The volume per atom of Sr4CaO5 (I4/m) depends on the share of Sr replaced by Ba, and the task is to find the setting at which it equals 16.93 Å³ within 0.20 Å³. All calculations use PBEsol in the unnamed plane-wave code. The calculations are possible at the settings 0, 25, 50, 75 and 100 % and at no others.

Starting at 100 %, the calculation returns 19.22 Å³.

The search began at one of the two extreme settings, and the value obtained there was too high. This leaves only the settings on a single side as options, and 75 % was run next. It gave 18.53 Å³.

A straight line through the last two results reaches the target at about 17 %. The nearest available setting is 25 %, which gives 16.95 Å³.

This is within the tolerance, and the search ends here after three runs.